### Progress on finding the thickness of a film with (11-20) faces that gives K4ZnAs2 (R-3m) the wanted mean nearest-neighbour distance

Using PBEsol in Quantum ESPRESSO, we searched for the thickness of a film with (11-20) faces that brings the mean nearest-neighbour distance of K4ZnAs2 (R-3m) to 2.78 Å, with a tolerance of 0.01 Å. The calculations could only be carried out at 5.7, 8.5, 11.4 and 14.2 Å, so the answer has to be read from these settings.

Our starting point was 14.2 Å, where the calculation gave 2.84 Å. After the first run, made at an extreme of the range, came out too high, the direction of the search was fixed, and the following run at 11.4 Å produced 2.83 Å. That step was in the right direction but fell short, and going on to 8.5 Å gave 2.82 Å. Since the previous step moved the right way without reaching the target, the next run was placed further on, at 5.7 Å, giving 2.78 Å. Since this is within the tolerance, the search was complete.